# Matching a wanted mean nearest-neighbour distance among crystals of space group P6_3mc that contain nitrogen

Here the aim is to find, among 13 crystals of space group P6_3mc that contain nitrogen, one with a mean nearest-neighbour distance of 1.49 Å, within 0.03 Å. The calculations use r2SCAN in VASP and cover one candidate at a time. The mean atomic mass is already known for all candidates. It is given in the table below.

```
candidate  mean atomic mass (u)
CrN                        33.0
In4PN3                     66.5
NaSnN                      51.9
VRuCN                      44.5
LiCSN                      16.3
RuWCN                      77.7
AlIn3N4                    53.4
WMo3N4                     66.0
CuSeCN                     42.1
CrRuCN                     44.8
TiRuCN                     43.7
AgCSN                      41.5
Al2BN3                     17.8
```

For crystals of space group P6_3mc that contain nitrogen, a higher mean atomic mass mostly goes with a larger mean nearest-neighbour distance. The search uses this as a guide.

1. AlIn3N4 is the first candidate. Its mean nearest-neighbour distance is 1.99 Å.
2. This lies above the target. A crystal with a lower mean atomic mass is tried next: Al2BN3, at 17.8 u. The result is 1.72 Å.
3. This is too high. So the next candidate should have a lower mean atomic mass. It is LiCSN, with a mean atomic mass of 16.3 u. It gives 1.48 Å.

This is the crystal that was looked for. The search ends here.